Which of these 15 crystals of three elements has a minimum direct gap of 2.0 eV, within 0.1 eV? We calculate the minimum direct gap with optB88-vdW in VASP, one candidate at a time. Before starting, it helps to look at what is already known. The volume per atom of each candidate has been calculated before and is given below.

| candidate | structure | volume per atom (Å³) |
|---|---|---|
| SnAsBr | P3m1 | 28.956 |
| TiPtSi | half-Heusler | 17.125 |
| SnPbO3 | cubic perovskite | 13.821 |
| MgP2O6 | C2/m | 11.192 |
| Ba3Sn2O7 | I4/mmm | 15.724 |
| ZrAsBr | P3m1 | 26.755 |
| Sr2AuAs | Heusler | 27.518 |
| HfPtSi | half-Heusler | 18.940 |
| GeBi2Te4 | R-3m | 33.390 |
| HfSeS | P3m1 | 23.927 |
| Ga2TeSe | R3m | 28.323 |
| ZrPtSi | half-Heusler | 19.281 |
| Si2Bi2O7 | Fd-3m | 11.207 |
| BaTiO3 | Amm2 | 13.258 |
| Ru4Si3Ge | R3 | 13.827 |

For crystals of three elements, earlier results give a useful rule: the volume per atom and the minimum direct gap mostly move in opposite directions, so a larger volume per atom points to a smaller minimum direct gap. We let this guide the search. We start with ZrPtSi. Its minimum direct gap is 1.8 eV. We fell short, so next comes HfPtSi, whose volume per atom of 18.940 Å³ is smaller. Its result is 2.1 eV. So this crystal fits the target within the tolerance, and we stop here.